The task is to find the thickness of a film with (11-20) faces at which the ionisation energy of Mg3HgTe3S (P3m1) reaches 5.684 eV, within 0.020 eV. Calculations with PBEsol in VASP answer it. Only 4.5, 6.7, 8.9 and 11.1 Å can be used. Other settings are not available for runs.

A first calculation at 11.1 Å gives 5.346 eV. The first run used the setting at one end of the range. Its value was too low. Only settings on one side remain. The next run uses 6.7 Å. It gives 5.500 eV. The value moved toward the target but stopped short. So the next run goes further, to 4.5 Å. The result is 5.688 eV. The target is met. The search ends here, after three runs.

The table lists all runs described above. They appear in the order they were made.

```json
[
  {"thickness (Å)": 11.1, "ionisation energy (eV)": 5.346},
  {"thickness (Å)": 6.7, "ionisation energy (eV)": 5.500},
  {"thickness (Å)": 4.5, "ionisation energy (eV)": 5.688}
]
```